Which strain along [100] under uniaxial stress brings ZrHfN2 (P4/mmm) to the wanted transverse strain?

We look for the strain along [100] under uniaxial stress at which the transverse strain of ZrHfN2 (P4/mmm) reaches -0.54 %, within 0.06 %, and answer this with rev-vdW-DF2 calculations in CP2K. We restrict the search to -2, -1, +1 and +2 %, since the setup allows runs at these settings only.

At +1 %, the first calculation yields -0.28 %. The current value is too high, and a crystal that is stretched in one direction usually shrinks across it. The next run therefore uses +2 % and returns -0.56 %. The value is close enough to -0.54 %, so no further runs follow.